Here we ask which of 9 crystals that contain sulfur comes within 0.7 GPa of a Young's modulus of 39.9 GPa. Calculations with RPBE in SIESTA are run for one candidate after another. From earlier calculations, we already know the volume per atom of each candidate. The table below lists these values.

| candidate | volume per atom (Å³) |
|---|---|
| ZnCd2Te2S (P3m1) | 32.24 |
| ZnHgSeS (R3m) | 25.89 |
| Hg4TeS3 (P-4m2) | 29.23 |
| Mg2TeS (R3m) | 29.84 |
| Mg2SeS (P-4m2) | 26.11 |
| Cs6TeSF2 (Fm-3m) | 41.94 |
| BeCdSeS (P3m1) | 22.17 |
| MgCd3Se2S2 (P3m1) | 28.05 |
| Cd2TeS (R3m) | 32.42 |

For crystals that contain sulfur, earlier results point to an opposite trend: a larger volume per atom mostly means a lower Young's modulus. That trend guides our choice. We begin with ZnCd2Te2S, which gives 34.4 GPa. That is too low, so next we take a crystal with a smaller volume per atom: Mg2TeS, whose volume per atom is 29.84 Å³. It gives 39.9 GPa. This is the crystal we were looking for.